# Search among crystals that contain gallium for a given mean nearest-neighbour distance

Which of 13 crystals that contain gallium had a mean nearest-neighbour distance of 2.7182 Å, to within 0.0100 Å, was determined by calculating one candidate at a time with PBE+D4 in CP2K 2026.2. The table below gave the known mean atomic mass of each candidate.

| candidate | structure | mean atomic mass (u) |
|---|---|---|
| AlGa2SbAs2 | Imm2 | 73.01 |
| GaIn2P3 | P3m1 | 65.38 |
| Ga4As3N | P3m1 | 64.71 |
| GaInSe2 | P6_3mc | 85.62 |
| Ga7SbAs7P | Cm | 72.83 |
| AlGaSbN | R3m | 58.12 |
| Al2Ga2AsP3 | Pmm2 | 45.16 |
| AlGa3Bi2As2 | Cm | 100.49 |
| Al2Ga2As3P | Cm | 56.14 |
| AlGaIn3Sb5 | Cm | 105.00 |
| AlGa3As2P2 | Cm | 55.99 |
| GaIn6Sb2As5 | R3m | 98.34 |
| GaIn6As5P2 | R3m | 85.37 |

The choice of candidates followed earlier results for crystals that contain gallium, in which a higher mean atomic mass mostly came with a larger mean nearest-neighbour distance.

The first candidate, GaIn2P3, gave a mean nearest-neighbour distance of 2.4534 Å. Since the value was below the target, the search moved to a higher mean atomic mass with GaIn6Sb2As5, at 98.34 u, which gave 2.6441 Å. This was too low, so a crystal with a higher mean atomic mass came next: AlGaIn3Sb5, with 105.00 u. It gave 2.7190 Å. This crystal was the one sought, and no further candidates were examined.